## Searching indium-doped crystals for one with the wanted change in volume per atom

Here is how I searched 9 indium-doped crystals for a change in volume per atom of 3.469 %, to within 0.200 %. Each candidate was calculated separately with SevenNet-0 in SevenNet 0.13.0.

I already had the distance to the site's neighbours of every candidate from previous calculations, listed below.

```
candidate   crystal structure                      defect  mean distance to neighbours (Å)
MgCdS2                   R-3m  In-doped, cell of 28 atoms                            2.732
YAl3B4O12                 R32  In-doped, cell of 40 atoms                            1.971
MgZn2CdS4                 R3m  In-doped, cell of 32 atoms                            2.525
NiSi2                fluorite  In-doped, cell of 24 atoms                            2.476
MgCdSeS                  P3m1  In-doped, cell of 36 atoms                            2.567
TlPbI3                   Cmcm  In-doped, cell of 30 atoms                            3.277
Si3N4                   I-43d  In-doped, cell of 28 atoms                            2.111
Li4GaAu2Pb                R3m  In-doped, cell of 32 atoms                            3.011
TiZnO3                    R3c  In-doped, cell of 40 atoms                            2.200
```

The choice was guided by earlier results on indium-doped crystals: those with a larger distance to the site's neighbours mostly have a smaller change in volume per atom.

First up was In-doped Li4GaAu2Pb, at -1.337 %.

That was too low. I tried In-doped Si3N4 next, with a distance to the site's neighbours of 2.111 Å, which is smaller, and found 4.963 %.

From a linear estimate based on the last two results, the target should be near a distance to the site's neighbours of 2.324 Å. The closest remaining candidate is In-doped TiZnO3, at 2.200 Å, which gave 1.373 %.

The search has come up empty. From what I have computed so far, and from the rule that steered the search, the distance to the site's neighbours of the crystal we are after ought to lie between 2.111 Å and 2.200 Å. None of the untried candidates has a value there. For In-doped Si3N4 I found 4.963 %, which is the closest result.